This section searches 17 crystals that contain gallium for a band gap of 3.4 eV ± 0.1 eV. Calculations use PW91 in ABINIT 10.8.3, one candidate at a time. All structures had been relaxed beforehand using PBEsol.

Mean atomic mass is already known for each candidate:

| candidate | structure | mean atomic mass (u) |
|---|---|---|
| Ga2PN | P3m1 | 46 |
| GaInSb2 | P3m1 | 107 |
| Al3GaSb4 | P3m1 | 80 |
| Sr2CaGa3Sn3H3 | R3 | 65 |
| GaAl3N4 | P3m1 | 26 |
| Ga2O3 | R-3c | 37 |
| GaAlSb2 | P3m1 | 85 |
| GaAlP2 | R3m | 40 |
| ScAlGaN3 | P3m1 | 31 |
| GaAlN2 | P4/mmm | 31 |
| Ga3As2N | Cmc2_1 | 62 |
| ScAl2GaN4 | P4mm | 28 |
| AlGa2N3 | P6_3mc | 35 |
| Ga2AsN | P3m1 | 57 |
| AlGa2InSb4 | P3m1 | 96 |
| GaAs | zinc blende | 72 |
| ScGa2N3 | P3m1 | 38 |

Earlier results for crystals that contain gallium show that those with a higher mean atomic mass mostly have a smaller band gap. This guides the choice of candidates.

First calculated: GaInSb2, with a band gap of 0.0 eV. Too low. Next candidate with a lower mean atomic mass: ScAl2GaN4 (28 u), result 0.8 eV. The value is too low. GaAl3N4, whose mean atomic mass is lower at 26 u, is calculated next and gives 3.4 eV. This crystal fits the search, which ends after three runs.